**Adjusting share of Sb replaced by As to reach a target lattice parameter c in BaMg2Sb2 (P-3m1)**

The aim is to find the share of Sb replaced by As at which the lattice parameter c of BaMg2Sb2 (P-3m1) reaches 7.95 Å, within 0.02 Å, using PBEsol calculations in VASP 6.6.1. We can run the calculations at 0, 25, 50, 75 and 100 %, and at no other settings.

The search begins at 0 %, which gives 8.06 Å.
Starting from an end setting gave a result that is too high. The search therefore proceeds in the one direction left open, to 25 %, where the result is 7.96 Å.
With this result inside the tolerance, no further runs are needed.